**Finding the biaxial strain in the (010) plane at which NiSb2 (Pnnm) reaches a given mean nearest-neighbour distance**

In this example, the biaxial strain in the (010) plane is sought at which the mean nearest-neighbour distance of NiSb2 (Pnnm) reaches 2.5369 Å, within 0.0005 Å. The question is answered by calculations with r2SCAN in the unnamed code. For this question, the settings at which runs can be carried out are -1.6, -0.8, 0, +0.8 and +1.6 %, and no others.

To begin with, a calculation is made at 0 %. It gives 2.5396 Å. The result obtained so far is too high. This can be corrected by using the fact that stretching a crystal usually moves its atoms apart. On that basis -1.6 % is chosen, giving 2.5348 Å. By a linear estimate through the last two points, about -0.90 % would be needed. The run is therefore made at -0.8 %, the nearest available setting, and gives 2.5370 Å. The required accuracy has been reached, and the search is finished with three runs.

The table below summarises the runs described above, listed in the order in which they were performed.

```
strain (%)  mean nearest-neighbour distance (Å)
0                                        2.5396
-1.6                                     2.5348
-0.8                                     2.5370
```